Calculations with HSE06 in the unnamed plane-wave code were made, one candidate at a time, to find which of 12 films that contain arsenic reached an ionisation energy of 4.153 eV, within 0.200 eV.

The table below lists the band gap of the candidates, as obtained in earlier calculations.

| candidate | crystal structure | film | band gap (eV) |
|---|---|---|---|
| BaMg2As2(11-20) | P-3m1 | 6.7 Å | 1.3 |
| Mn2As2O7(110) | C2/m | 10.4 Å | 3.3 |
| ZnInAsSe(11-20) | R3m | 16.7 Å | 1.5 |
| LaAs2(001) | P2_1/c | 10.2 Å | 0.7 |
| Sr2ZnAsP(110) | Cmc2_1 | 12.2 Å | 1.3 |
| In4AsP3(11-20) | P3m1 | 6.3 Å | 1.8 |
| Ba2ZnAsN(010) | P2_1/m | 4.1 Å | 1.3 |
| CoAs2O6(10-11) | P-31m | 9.1 Å | 3.7 |
| Zn2GeSnAs4(100) | I-4 | 14.4 Å | 0.9 |
| SrMg2As2(10-11) | P-3m1 | 16.9 Å | 2.0 |
| ZnInAsTe(11-20) | R3m | 8.6 Å | 1.8 |
| Ba2MgAs2(100) | Cmc2_1 | 6.8 Å | 0.6 |

The choice was guided by earlier results for films that contain arsenic, in which a larger band gap mostly went with a higher ionisation energy.

The first candidate was Sr2ZnAsP(110), whose ionisation energy came out as 2.984 eV.

Since the result was too low, the next candidate was chosen with a larger band gap. This was SrMg2As2(10-11) (2.0 eV), which gave 4.143 eV.

This was the crystal that had been sought, and the search ended there.